### A search among crystals that contain scandium for a given heat capacity at 300 K

This search looks among 14 crystals that contain scandium for one with a heat capacity at 300 K of 24.08 J/(K·mol of atoms), within 0.30 J/(K·mol of atoms). Candidates are calculated one by one with PET-OMAD-S in UPET. For each candidate, earlier calculations provide the volume per atom. These values are given in the table.

```
candidate            volume per atom (Å³)
ScPd3 (Cu3Au type)                  15.36
YSc3Ni4Bi4 (P-43m)                  20.11
ScAl (CsCl type)                    18.70
ScGaInN3 (P3m1)                     11.04
YScSi2O7 (C2)                       12.11
YSc2InN4 (R-3m)                     12.26
ScAl2 (cubic Laves)                 17.76
YScSb2 (P4/mmm)                     26.66
MgSc3B8 (P6/mmm)                     9.73
ScAlAu2 (Heusler)                   17.20
Sc2InN3 (I4/mmm)                    11.64
ScVO4 (Cmcm)                        12.93
Sc3InN (Pm-3m)                      17.21
ScPt (CsCl type)                    17.30
```

For crystals that contain scandium, earlier results link the volume per atom and the heat capacity at 300 K. A larger volume per atom mostly means a higher heat capacity at 300 K. The choice of candidates follows this rule.

The search begins with ScVO4. Its heat capacity at 300 K is 18.45 J/(K·mol of atoms). Too low. A crystal with a larger volume per atom is next. YSc3Ni4Bi4 has 20.11 Å³ and gives 24.16 J/(K·mol of atoms). This matches the target of 24.08 J/(K·mol of atoms). The search stops with this crystal.